The question addressed here is what biaxial strain in the (001) plane gives BiS2 (C2/m) an in-plane stress of -1.30 GPa, to within 0.20 GPa. Each step is a calculation with PBE+D3, carried out in CP2K. The available settings are limited to -2, -1, +1 and +2 %.

At +1 %, the starting point, the result is 1.10 GPa. It is known that more stretching needs more tensile stress. As the value at this point was too high, -2 % was chosen next and returned -2.41 GPa. A straight line through the last two runs reaches the target at about -1.1 %. The nearest available setting is -1 %, which gives -1.18 GPa. This is within the tolerance of the target, so the search ends here.

The following table sets out each of these runs in turn, from first to last.

| strain (%) | in-plane stress (GPa) |
|---|---|
| 1 | 1.10 |
| -2 | -2.41 |
| -1 | -1.18 |